The aim was to find which of 11 crystals that contain boron has an effective electron mass of 0.344 mₑ, within 0.009 mₑ. Candidates were calculated one after another using PBE in CP2K. Earlier calculations provide the band gap for every candidate. These values are given in the following table.

<table>
<tr><th>candidate</th><th>structure</th><th>band gap (eV)</th></tr>
<tr><td>AgBS2</td><td>I-42d</td><td>2.19</td></tr>
<tr><td>ScGaBN3</td><td>P-3m1</td><td>0.83</td></tr>
<tr><td>Y2Al3BN6</td><td>Cm</td><td>2.16</td></tr>
<tr><td>B6Sb3AsP2</td><td>P31m</td><td>0.31</td></tr>
<tr><td>Ga2B3As2N3</td><td>Cm</td><td>0.55</td></tr>
<tr><td>Li2ZrAlBO6</td><td>R3m</td><td>3.06</td></tr>
<tr><td>InBN2</td><td>P-4m2</td><td>0.67</td></tr>
<tr><td>AlB2SbP2</td><td>P3m1</td><td>0.50</td></tr>
<tr><td>AlGaB4As6</td><td>Cm</td><td>0.33</td></tr>
<tr><td>Al2GaBN4</td><td>Fmm2</td><td>2.86</td></tr>
<tr><td>AlBN2</td><td>P-6m2</td><td>2.73</td></tr>
</table>

Among crystals that contain boron, a larger band gap mostly goes with a larger effective electron mass, according to earlier results. We use this to guide the search.

B6Sb3AsP2 was calculated first and gave an effective electron mass of 0.329 mₑ. To raise the result, the next candidate needed a larger band gap. AlGaB4As6, with 0.33 eV, gave 0.348 mₑ. It is therefore the crystal that was looked for. The search required two runs.